We look for a crystal among 14 point defects in crystals that contain tin whose maximum gap near the Fermi level is 2.500 eV, to within 0.080 eV. Candidates are calculated one by one with r2SCAN in VASP. For each candidate, the distance to the site's neighbours from earlier calculations is as follows.

```
candidate,crystal structure,defect,mean distance to neighbours (Å)
Mg4Si2GeSnN8,P1,"B-doped, cell of 32 atoms",1.62
Si6SnC7,R3m,5.56% Ga,2.03
GeSn3O8,Pmmm,"Bi-doped, cell of 24 atoms",2.16
SiGeSn2O8,Imm2,25% Bi,2.15
MgCdSn2O6,R3,"Sb-doped, cell of 40 atoms",2.03
Si2SnN4,Pm,"Sb-doped, cell of 28 atoms",2.03
YNbNi2Sn2,R3m,"Ba-doped, cell of 24 atoms",3.14
Ge3Sn3N8,P-6,"S-doped, cell of 28 atoms",2.45
CdCu2SnS4,I-42m,"Bi-doped, cell of 32 atoms",2.64
MgZnSn4O10,Amm2,5% N,2.22
K2SnAs2,Ibam,"Bi-doped, cell of 30 atoms",2.80
Sn3N4,P31c,"S-doped, cell of 28 atoms",2.50
ZrSn3O8,Immm,"Ti-doped, cell of 24 atoms",2.00
Ge3SnO8,Cmmm,"F-doped, cell of 24 atoms",2.11
```

Earlier results for point defects in crystals that contain tin show that those with a larger distance to the site's neighbours mostly have a smaller maximum gap near the Fermi level. This guides the choice of the next candidate.

First we calculate S-doped Sn3N4, which gives 0.411 eV. Since the value falls short of the target, B-doped Mg4Si2GeSnN8 was taken next because of its smaller distance to the site's neighbours of 1.62 Å. The result is 2.608 eV. Since the result exceeds the target, the next choice is Ti-doped ZrSn3O8, whose distance to the site's neighbours of 2.00 Å is larger. It yields 2.534 eV. The search therefore ends with this crystal.